# Searching crystals that contain cadmium for a target effective electron mass

This part of the data set looks for a crystal among 9 crystals that contain cadmium whose effective electron mass is 0.241 mₑ, to within 0.010 mₑ. Candidates are calculated one after the other with PBEsol in GPAW 26.7.0.

The table below shows the band gap of every candidate, as known from earlier calculations.

| candidate | structure | band gap (eV) |
|---|---|---|
| MgCdSi2P4 | I-4 | 1.33 |
| ScCdSbS4 | I-4 | 0.90 |
| Zn2Cd2GeSnO8 | Pmm2 | 0.62 |
| MnCdCu4Si2Se8 | Pm | 0.48 |
| Mg2ZnCdS2O2 | Pm | 1.22 |
| MgCdAs2O7 | C2 | 2.26 |
| CaMg2ZnCd2O6 | Cm | 1.23 |
| Mg2Cd6Te3Se4S | Cm | 0.69 |
| SrCaCd4P4 | C2/m | 0.80 |

For crystals that contain cadmium, earlier results show that the band gap and the effective electron mass mostly rise together, with a larger band gap usually meaning a larger effective electron mass. This pattern guided which candidates were tried.

Calculating Mg2ZnCdS2O2 first yields an effective electron mass of 0.206 mₑ. To bring the value up, the search turns to MgCdSi2P4, which has a larger band gap of 1.33 eV. Its result is 0.406 mₑ. From a straight line through the previous two points, the target should correspond to a band gap of about 1.24 eV. The candidate nearest to this is CaMg2ZnCd2O6, with 1.23 eV, which gives 0.246 mₑ. That result matches the target of 0.241 mₑ, so this crystal is the one that was sought.